The question is which biaxial strain in the (001) plane brings the birefringence of MgO (rock salt) to -0.017, within 0.001. Calculations with PBEsol in Quantum ESPRESSO answer it. The available settings are limited to 0, +0.8, +1.6 and +2.4 %.

The first run, at 0 %, gives 0.000. Run one sat at the edge of the available settings and came out too high. With one side left to search, +1.6 % is next. Result: -0.017. The target was -0.017. This result is within tolerance, and the search stops here.